Matching a required in-plane stress of WO2 (P4_2/mnm) through the biaxial strain in the (001) plane

For WO2 (P4_2/mnm), the biaxial strain in the (001) plane was varied to bring the in-plane stress to -16.841 GPa, within 2.000 GPa. Each run was an LDA calculation in SIESTA. Because runs were possible at -2.4, -1.2, +1.2 and +2.4 % only, the search was restricted to this set of settings.

The search began at -1.2 %, with a result of -9.054 GPa.

At this point the value was too high. From physics, more stretching needs more tensile stress. Following this, -2.4 % was run next and gave -17.758 GPa.

This result was close enough to the target of -16.841 GPa, and the search was stopped after two runs.

From an interpolation between the runs, exactly -16.841 GPa would be reached at about -2.27 %.